At which strain along [001] under uniaxial stress does the band gap of Sr3HfTi2O9 (P4/mmm) reach 2.182 eV, within 0.007 eV? Calculations with r2SCAN in VASP 6.6.1 answer this. The available settings are -2.4, -1.2, 0, +1.2 and +2.4 %. Runs at other settings are not possible.

The search starts at +2.4 % with a result of 2.128 eV.

The first run used an end of the available range and gave a value below the target. Only settings on one side remain, so 0 % is run next. It gives 2.233 eV.

The last two runs give a linear estimate of about +1.2 %, so the next run is at +1.2 %, the nearest available setting. It gives 2.181 eV.

The result lies within the tolerance of the target, and the search stops after three runs.

Each run from this workflow appears below, in the sequence in which it was made.

| strain (%) | band gap (eV) |
|---|---|
| 2.4 | 2.128 |
| 0 | 2.233 |
| 1.2 | 2.181 |